### Search over biaxial strain in the (10-10) plane for the minimum direct gap of Ga3InCu4O8 (P-3m1)

Search over biaxial strain in the (10-10) plane for Ga3InCu4O8 (P-3m1). Target minimum direct gap: 1.12 eV ± 0.02 eV. Method PBEsol, program VASP. The grid of settings is fixed at -2, -1, 0, +1 and +2 %, so every run has to use one of these.

At -1 % the result is 1.20 eV. The value is above target. To find the direction, a second run at +1 % gives 1.02 eV. A straight line through the last two runs reaches the target near -0.1 %. Nearest available setting 0 % gives 1.12 eV. Close enough to the target of 1.12 eV. Search finished.

For reference, the full sequence of runs is collected in the following table.

```
strain (%)  minimum direct gap (eV)
-1                             1.20
1                              1.02
0                              1.12
```